**Matching a target surface energy within a set of films that contain sodium**

Among 10 films that contain sodium, we look for one with a surface energy of 0.29 J/m² within 0.03 J/m², calculating the surface energy with PET-MAD-S 1.6+D3(BJ) in UPET for one candidate at a time. Earlier calculations give the mean nearest-neighbour distance of each candidate, as the following table lists.

| candidate | crystal structure | film | mean nearest-neighbour distance (Å) |
|---|---|---|---|
| Na6BiSb(11-20) | P-6m2 | 10.7 Å | 3.06 |
| NaSnN(11-20) | P6_3mc | 6.6 Å | 2.14 |
| NaLi2Sc3N3Cl3(010) | Cm | 5.0 Å | 2.09 |
| NaBr(001) | rock salt | 8.9 Å | 2.92 |
| NaF(001) | rock salt | 13.9 Å | 2.28 |
| Na4ZnCdS4(001) | I222 | 21.8 Å | 2.54 |
| Na2PdC2(11-20) | P-3m1 | 4.5 Å | 1.87 |
| NaS(11-20) | P6_3/mmc | 6.7 Å | 2.44 |
| Na3Li3I2Cl4(110) | P2/m | 6.9 Å | 2.48 |
| NaBiS2(010) | Fdd2 | 8.7 Å | 2.65 |

For films that contain sodium, earlier results link a larger mean nearest-neighbour distance to a mostly lower surface energy, and the search relies on this link.

The first candidate is NaSnN(11-20), and its surface energy comes out as 0.98 J/m². This is too high, so we turn to a crystal with a larger mean nearest-neighbour distance: NaBr(001), with 2.92 Å, which gives 0.27 J/m². This crystal is the one the search looks for, so it ends here.